We sought the share of Pt replaced by Au at which the lattice parameter a of TiPt8 (I4/mmm) reached 8.3503 Å to within 0.0020 Å, using r2SCAN calculations in the unnamed code. Only the settings 0, 4.17, 6.25 and 12.5 % were accessible to the calculations.

The first run, at 6.25 %, gave 8.3860 Å.

Too high, with no direction known from one run: the next run was at 4.17 % and gave 8.3698 Å.

Following a straight line through the previous two runs to about 1.7 %, we ran at the nearest setting, 0 %, and obtained 8.3515 Å.

The value was within the tolerance, which ended the search.